### How the share of P replaced by As changes the mean nearest-neighbour distance of Ga3P2N (Cmc2_1)

Which share of P replaced by As gives Ga3P2N (Cmc2_1) a mean nearest-neighbour distance of 2.123 Å? We accept any result within 0.002 Å. To find out, we run PET-OMat-S calculations in UPET. Only the following settings can be chosen for a run: 0, 25, 50, 75 and 100 %.

Let us start with 50 %. The result is 2.141 Å. We are too high. A single run cannot show the right direction. The second run, at 75 %, gives 2.150 Å. The direction was wrong. We switch to 25 %, on the other side. This yields 2.132 Å. We are getting closer. To reach the target, we go further, to 0 %. This yields 2.123 Å. The result is close enough to the target of 2.123 Å. We can stop the search now.